## Locating the biaxial strain in the (001) plane at which KAlTe2 (I4/mcm) reaches a set band gap

The question for KAlTe2 (I4/mcm) is which biaxial strain in the (001) plane gives a band gap of 1.608 eV within 0.005 eV. Runs with PBE+D3(BJ) in ABINIT settle it. The crystal structures had been relaxed with PBEsol before these calculations. Runs are possible only at -2, -1, 0, +1 and +2 %, so the answer is limited to these settings.

A first run at 0 % yields 1.655 eV. This is too high, and one run does not show which way to go. A second run at +1 % gives 1.683 eV. Drawing a straight line through the last two points gives about -1.7 %. The nearest setting we can use, -2 %, yields 1.606 eV. The result is close enough to 1.608 eV, and no further runs are needed.